We look for a crystal among 10 crystals of space group P-3m1 that contain selenium whose density is 5.04 g/cm³, to within 0.10 g/cm³. Each candidate is calculated in turn with r2SCAN+rVV10, using the unnamed plane-wave code.

For all candidates, the mean atomic mass is known in advance. The values are as follows.

\begin{tabular}{lr}
\hline
candidate & mean atomic mass (u) \\
\hline
SnPb2Te2Se & 144.5 \\
W2SeS3 & 90.5 \\
K3NaSe2O8 & 30.4 \\
Hf3SnSe8 & 107.2 \\
W2Te3Se & 138.2 \\
Hf2SnSe6 & 105.5 \\
Zr3HfSe8 & 90.3 \\
PtSnSe4 & 104.9 \\
In2SeS & 85.2 \\
Sc2Ge2Se5 & 70.0 \\
\hline
\end{tabular}

Since earlier results for crystals of space group P-3m1 that contain selenium show that a higher mean atomic mass mostly goes with a higher density, the mean atomic mass serves as a guide in this search.

We start with W2Te3Se, which gives 9.43 g/cm³.

Since the value is too high, the next candidate is Sc2Ge2Se5, with a lower mean atomic mass of 70.0 u. Its result is 4.98 g/cm³.

It matches the target of 5.04 g/cm³ within the tolerance, and the search stops after two runs.